Worked exercise: setting the minimum direct gap of SrCd2As2 (P-3m1) through the biaxial strain in the (0001) plane

We wanted to find the biaxial strain in the (0001) plane at which the minimum direct gap of SrCd2As2 (P-3m1) came to 0.834 eV, within 0.020 eV, and answered this with HSE06@PBE calculations in GPAW. All crystal structures had been relaxed beforehand with PBEsol. Calculations were limited to the settings -2.4, -1.2, 0, +1.2 and +2.4 %.

Starting at 0 %, we found 0.914 eV.

The value was too high. Since one run could not tell us the direction, we tried −1.2 % next and obtained 0.950 eV.

The linear estimate from the last two runs was about +2.7 %. The closest setting available was +2.4 %, and it gave 0.632 eV.

The target lay between the results at 0 % and +2.4 %, so the next run was made at +1.2 %, between the two. It gave 0.827 eV.

This fell within the tolerance, so the search was complete after four runs.

Had we wanted exactly 0.834 eV, interpolation between the runs suggested a setting of about +1.10 %.